Search over biaxial strain in the (100) plane for a target minimum direct gap of AlAgTe2 (I-42d)

Which biaxial strain in the (100) plane gives AlAgTe2 (I-42d) a minimum direct gap of 1.141 eV, to within 0.008 eV? This is determined by calculations with PBEsol in VASP. Runs are possible at -3, -1.5, 0, +1.5 and +3 % only.

The search begins at +3 %, which gives 0.998 eV. Because the first run sat at the edge of the range and its value was too low, the search can only move in one direction. +1.5 % is next and yields 1.068 eV.

The last two results, joined by a straight line, reach the target at about -0.1 %. At 0 %, the nearest available setting, the result is 1.107 eV. From the last two runs, a linear estimate gives roughly -1.3 %. The closest setting that can be used is -1.5 %. It yields 1.138 eV. That meets the target of 1.141 eV. Search complete.